Which thickness of a film with (10-10) faces brings the electron affinity of MgTe (wurtzite) to 3.33 eV? We accept results within 0.01 eV. Each run is done with Quantum ESPRESSO at the PBE+D3 level. The crystal structures were relaxed beforehand with PBEsol. Only the settings 4, 7.9, 11.9 and 15.8 Å are available for runs.

At 4 Å, the first calculation gives 2.91 eV. The opening run used one end of the settings. Its value is below what we want. Only the settings on one side can help now. With 11.9 Å, the result is 3.35 eV. The runs at 4 Å and 11.9 Å lie on either side of the target. A run at 7.9 Å, between them, gives 3.33 eV. That is close enough to 3.33 eV. We stop after three runs.